## Search among crystals that contain gallium for a given minimum direct gap

Question: which of 10 crystals that contain gallium has a minimum direct gap of 0.43 eV, within 0.07 eV? The minimum direct gap is calculated with PBEsol in VASP, one candidate at a time. The candidates and their volume per atom, taken from earlier calculations:

<table>
<tr><th>candidate</th><th>volume per atom (Å³)</th></tr>
<tr><td>AlGa2As2P (Cm)</td><td>21.87</td></tr>
<tr><td>AlGaIn2As2P2 (Pmm2)</td><td>23.99</td></tr>
<tr><td>Ga7As2P3N2 (Cm)</td><td>17.84</td></tr>
<tr><td>AlGa7N8 (P3m1)</td><td>11.25</td></tr>
<tr><td>Y2GaIn3N6 (Cm)</td><td>15.46</td></tr>
<tr><td>Ca2Ga2HgO6 (R-3m)</td><td>16.11</td></tr>
<tr><td>Sc6AlGaN8 (P3m1)</td><td>12.54</td></tr>
<tr><td>SrCaGa2H2F8 (I4/mmm)</td><td>13.27</td></tr>
<tr><td>Al2GaInSb4 (Cm)</td><td>30.35</td></tr>
<tr><td>GaCuSeS (Pmm2)</td><td>19.83</td></tr>
</table>

For crystals that contain gallium, earlier results indicate that the minimum direct gap is mostly smaller when the volume per atom is larger. This is used to select candidates.

1. Starting with AlGa7N8 gives 2.06 eV.
2. Since the result exceeds the target, the search turns to Ga7As2P3N2, whose volume per atom is larger, at 17.84 Å³. Its result is 0.43 eV.

This crystal satisfies the tolerance for the target value 0.43 eV, which ends the search after two runs.